For MgTi2O4 (spinel), the pressure is varied until the calculated density equals 4.050 g/cm³ within 0.010 g/cm³. All runs use SevenNet-l3i5 in SevenNet 0.13.0. Calculations are available only at the settings 0, 2.5, 5 and 10 GPa.

The search begins at 0 GPa, where the result is 3.925 g/cm³.

At this stage the value was too low. It is known that pressure raises the density. The search therefore turned to 5 GPa, and the result was 4.044 g/cm³.

The target is met at 5 GPa, where the calculation gives 4.044 g/cm³. This took two runs.